Problem: among 9 crystals that contain strontium, find one with a transverse speed of sound within 0.1 km/s of 4.7 km/s. Method: r2SCAN, in VASP 6.6.1, calculating one candidate after another. For each candidate, the mean atomic mass is known in advance. It is listed here.

\begin{tabular}{lrr}
\hline
candidate & structure & mean atomic mass (u) \\
\hline
SrMgSi & P4/nmm & 46.7 \\
SrSnO3 & cubic perovskite & 50.9 \\
SrAlGeH & P3m1 & 47.1 \\
Sr3AsBr3 & Pm-3m & 82.5 \\
Sr2HfGeO6 & Fm-3m & 52.2 \\
SrGeO3 & cubic perovskite & 41.6 \\
BaSrNbAlO6 & F-43m & 44.1 \\
BaSrNb2O6 & Fm-3m & 50.7 \\
Sr2Ti2O5 & P4/mmm & 39.0 \\
\hline
\end{tabular}

Earlier calculations on crystals that contain strontium show that the transverse speed of sound mostly decreases as the mean atomic mass increases. This rule, which we apply only to crystals that contain strontium, guides the choice. For the first candidate, Sr2HfGeO6, we obtain a transverse speed of sound of 4.1 km/s. The result is below the target. The next candidate should have a lower mean atomic mass, so we take SrGeO3 (41.6 u) and obtain 4.7 km/s. Since this crystal meets the target, the search is finished after two runs.